# Finding the biaxial strain in the (0001) plane at which Co7Ir (P-6m2) attains a chosen density

Using PBEsol in VASP, I searched for the biaxial strain in the (0001) plane at which the calculated density of Co7Ir (P-6m2) equals 10.92 g/cm³ to within 0.03 g/cm³. Calculations can be carried out only at the following settings: -1.5, 0, +1.5 and +3 %.

I started the search at 0 %, which gave 11.37 g/cm³.

Given that stretching a crystal usually lowers its density, and that the value so far was too high, the appropriate next setting was +1.5 %. At this setting I found 11.13 g/cm³.

A straight line through the last two runs reaches the target at about +2.8 %. The nearest available setting is +3 %, which gave 10.92 g/cm³.

The result agrees with the target within the tolerance, and the search was complete after three runs.

For reference, I give every run in the following table, in the order in which it was performed.

| strain (%) | density (g/cm³) |
|---|---|
| 0 | 11.37 |
| 1.5 | 11.13 |
| 3 | 10.92 |